Calculations with MS2 in VASP 6.6.1 are performed on one candidate at a time to find which of 14 crystals that contain niobium has a mean nearest-neighbour distance of 2.86 Å, within 0.03 Å. The table below lists the known mean atomic mass of each candidate.

| candidate | mean atomic mass (u) |
|---|---|
| ZrNbCN (P4/mmm) | 52.5 |
| ZrNbWC3 (P3m1) | 67.3 |
| NbN (NiAs type) | 53.5 |
| TaNb (Cmmm) | 136.9 |
| Nb4P2O (P-6m2) | 64.2 |
| NbMoSi (P-62m) | 72.3 |
| KLiNb2O6 (R3) | 32.8 |
| TiNbCN (P4/mmm) | 41.7 |
| NbCo (WC type) | 75.9 |
| NbC (zinc blende) | 52.5 |
| NbAl3Ni2 (P4/mmm) | 48.5 |
| TiNbPb2O6 (P4/mmm) | 65.1 |
| Ta2Nb3N5 (R-3m) | 71.1 |
| Li2TaNbO6 (I4mm) | 38.4 |

For crystals that contain niobium, it is known from earlier results that the mean nearest-neighbour distance is mostly larger where the mean atomic mass is higher. This relation served as a guide in the search. The first candidate is NbMoSi, for which a mean nearest-neighbour distance of 2.56 Å is obtained. The result lies below the target. Accordingly, NbCo, whose mean atomic mass of 75.9 u is higher, is calculated next and gives 2.67 Å. The value is too low, and TaNb, having a higher mean atomic mass of 136.9 u, is therefore examined. It gives 2.85 Å. The target of 2.86 Å is reached within the tolerance, and the search was completed after three runs with this crystal.